Crystals that contain palladium with a target mean nearest-neighbour distance: a computational search

To identify which of 12 crystals that contain palladium has a mean nearest-neighbour distance of 2.5601 Å within 0.0200 Å, we compute the mean nearest-neighbour distance of individual candidates sequentially with r2SCAN in the unnamed plane-wave code. Known values of mean atomic mass for the candidates are given below.

\begin{tabular}{lr}
\hline
candidate & mean atomic mass (u) \\
\hline
CaPd (CsCl type) & 73 \\
CaPdS2O (Cmcm) & 45 \\
Ni2Pd2SiGe (P4mm) & 72 \\
Na2PdF4 (P2\_1/c) & 33 \\
AuPd2Sn (Heusler) & 132 \\
Cu7Pd (Fm-3m) & 69 \\
LaPd2Ge2 (I4/mmm) & 99 \\
TlPd5Se (P4/mmm) & 116 \\
Ti2ZnPd (P4/mmm) & 67 \\
MnNi4Pd2Pt (P4mm) & 87 \\
SrLaPd4Ge4 (P4/mmm) & 94 \\
TaPd (P4/nmm) & 144 \\
\hline
\end{tabular}

Within crystals that contain palladium, a higher mean atomic mass has mostly been found together with a larger mean nearest-neighbour distance in previous results, and this observation informs which candidate is examined next.

1. We begin with TlPd5Se, for which the mean nearest-neighbour distance comes out as 2.6434 Å.
2. The value lies above the target. The next candidate, SrLaPd4Ge4, has a lower mean atomic mass of 94 u and gives 2.6947 Å.
3. Contrary to the rule of thumb, SrLaPd4Ge4 moved the result away from the target. Evidently the mean atomic mass does not account for everything, and the search goes on. With the result too high, Ni2Pd2SiGe is selected for its lower mean atomic mass (72 u). Its calculated value is 2.3423 Å.
4. From a straight line through the last two results, a mean atomic mass of about 86 u is expected to meet the target. The remaining candidate nearest to this is MnNi4Pd2Pt, at 87 u, giving 2.5555 Å.

After four runs, MnNi4Pd2Pt is found to meet the target, with 2.5555 Å.